The product of resistivity and mean free path of NbC (rock salt) and the pressure that delivers it

We set out to find which pressure gives NbC (rock salt) a product of resistivity and mean free path of 7.16 ×10⁻¹⁶ Ω m², within 0.01 ×10⁻¹⁶ Ω m², by calculating with r2SCAN in the unnamed plane-wave code. The calculations can only be run at a fixed set of settings, however: 0, 2.5, 5, 7.5 and 10 GPa.

The opening run is made at 5 GPa and returns 7.08 ×10⁻¹⁶ Ω m². This is below the target, but one run alone cannot say in which direction to move. A second run at 2.5 GPa gives 7.12 ×10⁻¹⁶ Ω m². A linear estimate from the last two runs points to roughly 0.0 GPa, so the next run is at 0 GPa, the nearest available, giving 7.16 ×10⁻¹⁶ Ω m². This falls within the tolerance of the target, and the search ends after three runs.